## The minimum direct gap of crystals of two elements and a search for a chosen value

Which of 8 crystals of two elements has a minimum direct gap of 3.97 eV, within 0.10 eV? To find out, we calculate the minimum direct gap with PBE+D3 in GPAW, one candidate at a time. Before these calculations, the structures had been relaxed with another method, PBE+D3(BJ). To guide the search, we can use the mean atomic mass of each candidate, which is already known and given in the table.

```json
[
  {"candidate": "Sb2S3", "structure": "R-3m", "mean atomic mass (u)": 67.94},
  {"candidate": "AuBr", "structure": "P4_2/ncm", "mean atomic mass (u)": 138.44},
  {"candidate": "HC", "structure": "P-3m1", "mean atomic mass (u)": 6.51},
  {"candidate": "GaSe", "structure": "R3m", "mean atomic mass (u)": 74.35},
  {"candidate": "H2O", "structure": "I4_1/amd", "mean atomic mass (u)": 6.00},
  {"candidate": "Sb2Te3", "structure": "Pnma", "mean atomic mass (u)": 125.26},
  {"candidate": "Bi2Te3", "structure": "R-3m", "mean atomic mass (u)": 160.15},
  {"candidate": "SbCl3", "structure": "R-3", "mean atomic mass (u)": 57.03}
]
```

Earlier results for crystals of two elements show that those with a higher mean atomic mass mostly have a smaller minimum direct gap. We used this to guide our choice of candidates.

1. Our first choice is Sb2S3, with a calculated minimum direct gap of 0.26 eV.
2. We need to bring the value up, so the next crystal should have a lower mean atomic mass. We pick H2O (6.00 u) and get 5.65 eV.
3. That lies above the target, so we move to SbCl3, which has a higher mean atomic mass of 57.03 u. The calculation gives 3.32 eV.
4. That is too low. The next candidate should have a lower mean atomic mass, so we choose HC, with 6.51 u, and obtain 3.90 eV.

So this is the crystal that was sought, and the search ends at this point.